### A crystal of required change in volume per atom, sought among indium-doped crystals that contain oxygen

Among 11 indium-doped crystals that contain oxygen, one is sought whose change in volume per atom lies within 0.1 % of 3.9 %. The change in volume per atom is obtained candidate by candidate from r2SCAN calculations in VASP.

The following table gives, for each candidate, the distance to the site's neighbours as found in earlier calculations.

| candidate | crystal structure | defect | mean distance to neighbours (Å) |
|---|---|---|---|
| BaSrTi2O6 | Amm2 | In-doped, cell of 30 atoms | 2.124 |
| Ba2ZrHfO6 | P4/mmm | In-doped, cell of 40 atoms | 2.160 |
| ZnSiO3 | R-3 | In-doped, cell of 40 atoms | 2.105 |
| TiIrO4 | Cmmm | In-doped, cell of 24 atoms | 2.119 |
| TiRuO4 | Cmmm | In-doped, cell of 24 atoms | 2.129 |
| SnSiO4 | P-42_1m | In-doped, cell of 24 atoms | 2.107 |
| Zn2Al3GaO8 | R-3m | In-doped, cell of 28 atoms | 2.090 |
| Ba2TiSnO6 | Fm-3m | In-doped, cell of 40 atoms | 2.158 |
| SiGe3O8 | P2 | In-doped, cell of 24 atoms | 2.099 |
| Mg3Zn2CdO6 | P3m1 | In-doped, cell of 36 atoms | 2.110 |
| TiCd2SnO6 | R3 | In-doped, cell of 40 atoms | 2.229 |

In earlier results for indium-doped crystals that contain oxygen, those with a larger distance to the site's neighbours have mostly shown a smaller change in volume per atom. The search makes use of this. For In-doped TiCd2SnO6, the first candidate, the change in volume per atom comes out at 0.1 %. With the result below the target, In-doped TiRuO4 follows, having a distance to the site's neighbours of 2.129 Å, which is smaller. Its result is 2.9 %. Linear estimation from the last two results points to a distance to the site's neighbours near 2.093 Å. In-doped Zn2Al3GaO8, whose distance to the site's neighbours is 2.090 Å, is the closest left, and it gives 3.9 %. That result is within the tolerance, and this crystal is therefore the one sought.